Question: which of 10 crystals that contain gallium has an effective hole mass of 0.38 mₑ, within 0.02 mₑ? The effective hole mass is calculated with r2SCAN in GPAW 26.7.0, one candidate at a time.

From earlier calculations, the candidates have the following minimum direct gaps:

| candidate | structure | minimum direct gap (eV) |
|---|---|---|
| AlGaSbAs | P3m1 | 0.756 |
| GaSb | wurtzite | 0.463 |
| Al2GaAs2P | I-4m2 | 1.838 |
| GaAlSb2 | Pmc2_1 | 0.836 |
| GaCuSeS | Pmm2 | 0.495 |
| GaB5As6 | Pmm2 | 0.677 |
| ScAlGaN3 | P3m1 | 2.523 |
| Al2Ga2InAs5 | Cm | 1.306 |
| Ga2CdS4 | spinel | 2.113 |
| Ga5InAs3P3 | Cm | 1.110 |

Since earlier results for crystals that contain gallium mostly pair a larger minimum direct gap with a larger effective hole mass, the search is guided by the minimum direct gap. The search starts with AlGaSbAs, which gives 0.17 mₑ. The value falls short of the target, so the choice moves to a larger minimum direct gap. Al2Ga2InAs5 (1.306 eV) gives 0.19 mₑ. Too low, so next a crystal with a larger minimum direct gap: Al2GaAs2P, at 1.838 eV. It gives 0.25 mₑ. Since the value is too low, the next candidate has a larger minimum direct gap: Ga2CdS4, with 2.113 eV. Result: 0.68 mₑ. After four runs, the search ends without a match. The results so far and the rule that guided the search put the wanted minimum direct gap between 1.838 eV and 2.113 eV, but no untried candidate falls in that range. The closest result was that of Al2GaAs2P, at 0.25 mₑ.